**Tuning the electron affinity of MgSiO3 (C2/m) by thickness of a film with (001) faces**

To determine the thickness of a film with (001) faces that gives MgSiO3 (C2/m) an electron affinity of 3.6 eV (within 0.1 eV), I performed calculations with PBEsol in Quantum ESPRESSO 7.5. Calculations are available only at the following settings: 5.5, 11, 16.5 and 22.1 Å.

I started the search at 16.5 Å, where the value comes out as 3.3 eV. The value is below the target, and a single run does not show which way to go. A second calculation at 5.5 Å gives 3.6 eV. This meets the target of 3.6 eV within the tolerance, which concludes the search.